### Worked example: which of the crystals that contain gallium has the wanted band gap

Problem: which of 10 crystals that contain gallium has a band gap of 2.735 eV, within 0.100 eV? We calculate the band gap one candidate at a time, with WC in GPAW. All crystal structures had been optimized with PBE before the calculations.

The table below gives the known mean atomic mass of every candidate.

```
candidate           mean atomic mass (u)
Ga4PN3 (P-43m)                        44
Al5GaN6 (P3m1)                        24
GaBSbAs (Pmm2)                        69
GaAlN2 (Cm)                           31
Ga5Bi3P2 (Imm2)                      104
TiGa5Co (P4/mmm)                      65
Al3GaB2AsP5 (Cm)                      34
GaN (wurtzite)                        42
LaGa2BiO6 (P4/mmm)                    58
Ga3Sb2As (P3m1)                       88
```

For crystals that contain gallium, earlier results link the mean atomic mass to the band gap. A higher mean atomic mass mostly comes with a smaller band gap. The search follows this trend. The search begins with LaGa2BiO6, which gives 2.454 eV. The result falls short of the target. The next candidate should have a lower mean atomic mass. We take Ga4PN3, whose mean atomic mass is 44 u, and obtain 0.000 eV. The rule of thumb fails for Ga4PN3. Its result lies further from the target. The mean atomic mass is only a rough guide, and we continue. We are below the target. We therefore move to a lower mean atomic mass. The candidate Al5GaN6 has 24 u and gives 3.334 eV. A linear estimate from the last two results suggests a mean atomic mass of about 28 u. Among those left, GaAlN2 is nearest, at 31 u. Its result is 2.772 eV. The value matches the target within the tolerance. This crystal is the one sought, found after four runs.